Finding the biaxial strain in the (111) plane that gives BeTe (zinc blende) a chosen density

My aim was to find the biaxial strain in the (111) plane for which the density of BeTe (zinc blende) comes to 5.22 g/cm³ with an accuracy of 0.01 g/cm³. I did this with CHGNet 0.3.0+D3(BJ) in the chgnet package. I could only run the calculations at -0.8, 0, +0.8 and +1.6 %.

The first calculation was at +0.8 %, and the result was 5.19 g/cm³.

The value so far was too low. Since stretching a crystal usually lowers its density, I moved to −0.8 %, which gave 5.25 g/cm³.

From a linear estimate based on the last two runs, the target should be at about 0.00 %. I ran the closest available setting, 0 %, and got 5.22 g/cm³.

Since this lies within the tolerance, I took it as the final result and stopped.